Searching films that contain zinc for a target ionisation energy

To find which of 10 films that contain zinc reaches an ionisation energy of 5.37 eV within 0.07 eV, the candidates are calculated one after another with SIESTA at the PBE level. The band gap of each candidate is known from earlier calculations and is listed in the following table.

| candidate | crystal structure | film | band gap (eV) |
|---|---|---|---|
| CdZnS2(11-20) | R3m | 7.9 Å | 2.163 |
| MgZn2CdS4(11-20) | P3m1 | 9.9 Å | 2.463 |
| BaZn2As2(101) | I4/mmm | 3.9 Å | 0.890 |
| MgZnCd2Te4(010) | Cm | 9.2 Å | 1.873 |
| MgZn2O3(001) | Immm | 13.5 Å | 0.776 |
| Zn2SeS(11-20) | P3m1 | 5.9 Å | 2.647 |
| ZnSnSbAs(110) | – | 9 Å, As at the surface | 0.235 |
| MgZnO2(11-20) | R-3m | 9.1 Å | 1.128 |
| TiZnO3(11-20) | R3c | 7.7 Å | 2.651 |
| ZnS(110) | – | 10 Å, S at the surface | 2.554 |

The choice of candidates was guided by earlier results for films that contain zinc, in which a larger band gap is mostly accompanied by a higher ionisation energy. The search starts with Zn2SeS(11-20), for which the calculation gives 6.13 eV. The value lies above the target, which points to a candidate whose band gap is smaller. For MgZnCd2Te4(010), with 1.873 eV, the result is 5.36 eV. This crystal is therefore the one that was sought, and the search ended there.